## Adjusting strain along [11-20] under uniaxial stress to reach a target mean nearest-neighbour distance for YScIn2N4 (R-3m)

The question is which strain along [11-20] under uniaxial stress brings the mean nearest-neighbour distance of YScIn2N4 (R-3m) to 2.299 Å, within 0.003 Å. It is answered by PBEsol calculations carried out with VASP. Runs are available at -4.5, -3, -1.5 and 0 % and at no intermediate or further settings.

The run at 0 % is the first and gives 2.318 Å. Because stretching a crystal usually moves its atoms apart, a value that is too high indicates which side to search. The next setting was -3 %, and the result was 2.284 Å. A linear estimate based on the last two runs gives -1.7 %. This is rounded to the nearest available setting, -1.5 %, which gives 2.300 Å. At -1.5 %, the result of 2.300 Å meets the target of 2.299 Å. In total three runs were needed.

The table below lists all runs described above in the order in which they were carried out.

| strain (%) | mean nearest-neighbour distance (Å) |
|---|---|
| 0 | 2.318 |
| -3 | 2.284 |
| -1.5 | 2.300 |